Data for MgZn3O4 (Pm): lattice parameter b against share of Zn replaced by Cd

At which share of Zn replaced by Cd does the lattice parameter b of MgZn3O4 (Pm) reach 3.3379 Å, within 0.0100 Å? This is determined by calculations with r2SCAN in VASP. No settings other than 0, 16.7, 50, 83.3 and 100 % were considered in the calculations.

First, a run at 100 % is performed, giving 3.4674 Å. The extreme setting used first gave too high a value. Consequently, only the settings on one side were left to be tried, and the run with 50 % followed, yielding 3.3362 Å. The deviation from the target is within the tolerance. The search was therefore closed. By interpolation between the runs, a value of exactly 3.3379 Å corresponds to about 50.6 %.